### Tuning the mean nearest-neighbour distance of AlInCu2O4 (R-3m) by strain along [0001] under uniaxial stress

At which strain along [0001] under uniaxial stress does the mean nearest-neighbour distance of AlInCu2O4 (R-3m) reach 1.9043 Å, within 0.0020 Å? PBEsol calculations in VASP answer this. Calculations are limited to the settings 0, +1, +2 and +3 %.

The run at +2 % comes first and returns 1.9141 Å.

The current result is too high. Because stretching a crystal usually moves its atoms apart, the step goes to +1 %. It gives 1.9035 Å.

The result is close enough to 1.9043 Å, and the search ends here.

For exactly 1.9043 Å, interpolation between the runs suggests about +1.08 %.